The surface energy of WSiGe (Pmmn) as a function of thickness of a film with (010) faces: work so far

We want to find the thickness of a film with (010) faces at which the surface energy of WSiGe (Pmmn) comes to 1.999 J/m², to within 0.004 J/m², using r2SCAN calculations in the unnamed code. Only the settings 4, 8.1, 12.1 and 16.1 Å are available for runs.

A first run at 16.1 Å yields 2.084 J/m². The first run already used the setting at the end of the range, and its value came out too high. Only settings on one side remain, so the next run used 8.1 Å, which gave 2.017 J/m². The change went the right way but fell short. Moving on to 4 Å gives 1.999 J/m². The value is within the tolerance, and we stopped the search at this point, after three runs in total.